To find the strain along [11-20] under uniaxial stress at which the uniaxial stress of V2Sn2SeS7 (P3m1) comes to -2.442 GPa (within 0.200 GPa), I did a series of PBE+D3(BJ) calculations with the unnamed code. The setup allows runs at -2, -1, +1 and +2 %, but not at any other setting.

Starting at -1 %, the calculation gave -1.176 GPa.

With the current value too high, and given that more stretching needs more tensile stress, the sensible next step was -2 %. It produced -2.358 GPa.

The target is met at -2 %, with -2.358 GPa, and the search took two runs.